# Matching a wanted minimum direct gap within films that contain mercury

We look for a crystal with a minimum direct gap of 0.87 eV, give or take 0.03 eV, among 9 films that contain mercury. Each candidate is calculated in turn with PBE in Quantum ESPRESSO.

For each candidate, the mean nearest-neighbour distance from earlier calculations is listed here.

| candidate | crystal structure | film | mean nearest-neighbour distance (Å) |
|---|---|---|---|
| HgTe(10-10) | P3_121 | 14.9 Å | 2.7485 |
| Hg5Te3Se2(100) | C2 | 15.4 Å | 2.6698 |
| ZnHg4Se5(11-20) | R3m | 4.4 Å | 2.5563 |
| Cd2HgTe2Se(100) | I-4m2 | 9.2 Å | 2.7364 |
| ZnHg2Se2S(010) | Cm | 8.5 Å | 2.4361 |
| AlInHgO4(11-20) | R3m | 5.0 Å | 1.8771 |
| Zn2CdHgS4(11-20) | P3m1 | 4.0 Å | 2.3460 |
| Hg5Te2Se2S(11-20) | R3m | 4.5 Å | 2.6298 |
| ZnHgSe2(11-20) | P3m1 | 6.3 Å | 2.4889 |

In films that contain mercury, as earlier results show, the minimum direct gap mostly decreases as the mean nearest-neighbour distance becomes larger. This served as our guide in the search.

1. We start with ZnHg2Se2S(010), which gives 0.92 eV.
2. Too high, so we move to a larger mean nearest-neighbour distance. The candidate ZnHg4Se5(11-20) has 2.5563 Å and gives 1.26 eV.
3. The result for ZnHg4Se5(11-20) moved away from the target, against the rule of thumb, so the mean nearest-neighbour distance is not all that counts. We continue the search. Since the value is too high, the next choice is HgTe(10-10), with a larger mean nearest-neighbour distance of 2.7485 Å. Its result is 0.85 eV.

That matches the target of 0.87 eV, and the search stops after three runs.